Calculations with PBEsol in CP2K were used to find the biaxial strain in the (001) plane that brought the volume per atom of AlNi (CsCl type) to 11.73 Å³, within 0.01 Å³. We could run the calculations at -1.5, -0.75, 0, +0.75 and +1.5 %, and at no other settings.

Started at -1.5 %. Result: 11.68 Å³. So far the result was too low. It is known that stretching a crystal usually gives it more volume. On that basis -0.75 % was chosen next. It gave 11.73 Å³. With 11.73 Å³ at -0.75 %, the target was met. Search complete after two runs.